Which of 10 crystals of two elements has a longitudinal speed of sound of 5.2 km/s, to within 0.1 km/s? To answer this, candidates are calculated one after another with PBE+SOC, using SIESTA. The search can draw on the mean atomic mass, which is known for each candidate and listed below.

<table>
<tr><th>candidate</th><th>structure</th><th>mean atomic mass (u)</th></tr>
<tr><td>InN</td><td>wurtzite</td><td>64.4</td></tr>
<tr><td>BaS</td><td>rock salt</td><td>84.7</td></tr>
<tr><td>HfN</td><td>rock salt</td><td>96.2</td></tr>
<tr><td>InN</td><td>zinc blende</td><td>64.4</td></tr>
<tr><td>MgTe</td><td>zinc blende</td><td>76.0</td></tr>
<tr><td>BaSe</td><td>rock salt</td><td>108.2</td></tr>
<tr><td>CsF</td><td>zinc blende</td><td>76.0</td></tr>
<tr><td>ZrN</td><td>rock salt</td><td>52.6</td></tr>
<tr><td>BaO</td><td>rock salt</td><td>76.7</td></tr>
<tr><td>MgS</td><td>zinc blende</td><td>28.2</td></tr>
</table>

For crystals of two elements, a higher mean atomic mass has mostly been accompanied by a lower longitudinal speed of sound in earlier results. This relation is used to direct the search. The search started from BaO, for which the calculated longitudinal speed of sound is 4.6 km/s. The last result is too low, so a crystal with a lower mean atomic mass was taken next: InN (wurtzite), with a mean atomic mass of 64.4 u. It gave 5.2 km/s. This crystal is therefore the one sought, and the search is concluded after two runs.